**Finding the biaxial strain in the (001) plane that gives TiSiGeO6 (P2) the wanted volume per atom**

We want to find the biaxial strain in the (001) plane at which TiSiGeO6 (P2) has a volume per atom of 16.247 Å³, give or take 0.020 Å³. To find it, we run PBEsol in VASP. Runs exist for -3, -2, -1 and 0 %. Those are the only settings we can pick from.

We start at −2 % and get 16.411 Å³. The value so far is too high. We know that stretching a crystal usually gives it more volume, so the next setting should lie on the side that corrects this. That points to −3 %, which gives 16.256 Å³. That meets the target of 16.247 Å³ within the tolerance. The search took two runs in total.